Which of 9 crystals with the zinc-blende structure has a Young's modulus of 40.1 GPa, within 4.0 GPa? I calculate the Young's modulus one candidate at a time with SevenNet-l3i5 in SevenNet. I start from the volumes per atom of the candidates, which earlier calculations provide:

| candidate | volume per atom (Å³) |
|---|---|
| ZnSe | 23.640 |
| AlN | 10.658 |
| ZnTe | 29.587 |
| BP | 11.738 |
| TiC | 13.243 |
| ZnO | 12.387 |
| InSb | 36.677 |
| GeSn | 28.922 |
| ZnS | 20.238 |

Earlier results for crystals with the zinc-blende structure show that those with a larger volume per atom mostly have a lower Young's modulus. I use this to guide the choice.

First, TiC: 122.5 GPa. Too high. I pick ZnSe, with a larger volume per atom of 23.640 Å³, and get 55.8 GPa. From a straight line through the two latest results, the target lies near a volume per atom of 26.087 Å³. GeSn, with 28.922 Å³, is closest and gives 42.6 GPa. This crystal meets the target, which ends the search after three runs.